Among 11 crystals of space group C2/m that contain oxygen, the search looks for one with a minimum direct gap of 2.8 eV (within 0.1 eV). Each candidate is calculated separately with PBEsol in Quantum ESPRESSO 7.5.

Previous calculations provide the formation energy of each candidate. They are summarised in the table below.

```
candidate  formation energy (eV/atom)
Zr2HfTiO8                       -3.40
Ba2CaB2O6                       -2.94
Li2LaAlO4                       -2.51
ScAlBi2O6                       -2.16
LiZr2SbO6                       -2.59
Bi4BrNO4                        -0.76
SrCa3O4                         -2.98
NaCu7O4                         -0.51
GaCuSiO4                        -1.73
Zr3GeO8                         -2.97
SiGeO4                          -2.26
```

Within crystals of space group C2/m that contain oxygen, previous results show an opposite trend between the two properties: as the formation energy increases, the minimum direct gap mostly decreases. The next candidate is chosen with this in mind.

For the first candidate, ScAlBi2O6, the calculation gives 1.7 eV. To bring the result up, the search picks a crystal with a lower formation energy: Ba2CaB2O6 (-2.94 eV/atom). It gives 4.2 eV. By a linear estimate from the last two results, the target corresponds to a formation energy near -2.50 eV/atom. The closest remaining candidate is Li2LaAlO4 (-2.51 eV/atom), which yields 3.1 eV. A linear estimate from the last two results places the target near a formation energy of -2.39 eV/atom. The closest remaining candidate is SiGeO4, at -2.26 eV/atom. It gives 3.0 eV. The closest result in this search was 3.0 eV, for SiGeO4. According to the results and the rule used to choose candidates, the wanted crystal would need a formation energy between -2.26 eV/atom and -2.16 eV/atom. Among the candidates not yet tried, none lies in that range, so the search closes without a match.